This search covers 15 crystals that contain tungsten. The target is a formation energy of -0.4669 eV/atom, within 0.0300 eV/atom, calculated with PET-OMAD-S in UPET for one candidate at a time. The volume per atom of every candidate is known from previous calculations and is tabulated as follows.

| candidate | volume per atom (Å³) |
|---|---|
| Zr3HfWC5 (R3m) | 12.002 |
| Ti2WMoCN (Imm2) | 12.200 |
| Nb3W (Fm-3m) | 17.008 |
| WSiGe (I4mm) | 14.137 |
| W3Mo2 (C2/m) | 15.566 |
| W3MoSi8 (Cmmm) | 13.351 |
| WN (WC type) | 10.106 |
| Ta4WMoC6 (P3m1) | 10.696 |
| W3Mo (P2_1/m) | 15.619 |
| V2W (cubic Laves) | 13.750 |
| TaWSi2Ge2 (Cm) | 14.633 |
| NbW3 (Fm-3m) | 16.095 |
| Ta2WMo2 (C2/m) | 16.221 |
| NbW (CsCl type) | 16.532 |
| ZrW2 (cubic Laves) | 18.160 |

Within crystals that contain tungsten, earlier data show that crystals with a larger volume per atom mostly also have a higher formation energy. This is used to direct the search.

Starting with Zr3HfWC5, the result is -0.7729 eV/atom.

Since the result is too low, TaWSi2Ge2 is chosen next for its larger volume per atom of 14.633 Å³. The result is -0.2944 eV/atom.

The last two results, joined by a straight line, point to a volume per atom near 13.685 Å³. The closest remaining candidate, V2W (13.750 Å³), gives -0.0364 eV/atom.

Against the rule of thumb, V2W lies further from the target. Other factors besides the volume per atom evidently play a part, and the search goes on. As the value is above the target, Ti2WMoCN is tried next, having a smaller volume per atom (12.200 Å³). It yields -0.7206 eV/atom.

A linear estimate places the target at a volume per atom of about 12.775 Å³. Among the remaining candidates, W3MoSi8 is nearest with 13.351 Å³, and its result is -0.4838 eV/atom.

With the target at -0.4669 eV/atom, this result is close enough, and the search concludes with this crystal.